The search concerned 10 crystals of three elements. A bulk modulus of 105 GPa, with a tolerance of 7 GPa, was to be found, and the candidates were calculated one at a time at the PET-OMAD-S level with UPET.

The candidates are listed below together with their volume per atom, taken from earlier calculations.

```
candidate          volume per atom (Å³)
In2HgSe4 (I-4)                    28.23
MgScAu2 (Heusler)                 17.95
Y3PbC (Pm-3m)                     22.91
Sc4SeN3 (Pm-3m)                   13.37
NaAlSi (P4/nmm)                   20.55
TaNbN (P4/nmm)                    12.95
TiAl2B6 (R-3m)                     8.44
Be3Cd5Te8 (Cm)                    29.14
Cd4Se3S (Cm)                      27.27
CuAuSn (I4/mmm)                   17.68
```

The selection is guided by earlier results for crystals of three elements, in which a larger volume per atom mostly went with a lower bulk modulus.

A first calculation for Y3PbC gave 79 GPa.

The value falls short of the target. Accordingly, NaAlSi, whose volume per atom is smaller at 20.55 Å³, was calculated next and yielded 38 GPa.

Against expectation, the value for NaAlSi lies further from the target. Evidently the volume per atom does not determine the outcome alone. The search was continued. A result below the target was obtained, so Sc4SeN3 was selected, having a smaller volume per atom of 13.37 Å³. The calculation gave 165 GPa.

Drawing a straight line through the previous two results pointed to a volume per atom of about 16.76 Å³. Among those left, CuAuSn (17.68 Å³) was closest. Its result was 102 GPa.

This crystal is therefore the one that was sought, and the search is ended.